**Crystals that contain aluminium: picking one by its effective electron mass**

Among 10 crystals that contain aluminium, we want the one that reaches an effective electron mass of 0.04 mₑ, within 0.01 mₑ. We compute the effective electron mass with optB88-vdW in SIESTA 5.4.2, one crystal after another. The structures we start from come out of an earlier relaxation with PBEsol, not with the method used here. Earlier calculations tell us the minimum direct gap of all the candidates. Let us write them down.

```
candidate,structure,minimum direct gap (eV)
Y4AlN5,R-3m,1.0
AlGaAsP,Pm,1.5
AlGa3In2N6,P31m,1.4
AlInS3,C2/m,1.1
InAlSb2,Cm,0.5
AlGa2InO6,Cm,2.0
AlInAs2,P3m1,0.5
AlGa4As4P,R3m,0.9
AlGa2In2P5,Imm2,1.3
AlGaIn2O6,R3,2.3
```

We lean on a trend from earlier results. In crystals that contain aluminium, the ones with a larger minimum direct gap mostly show a larger effective electron mass, and that tells us where to look.

1. We try AlGaAsP first and find 0.31 mₑ.
2. Too high. We move to a smaller minimum direct gap and take InAlSb2, whose minimum direct gap is 0.5 eV. It gives 0.04 mₑ.

So this is the crystal we are looking for, and we stop after two runs.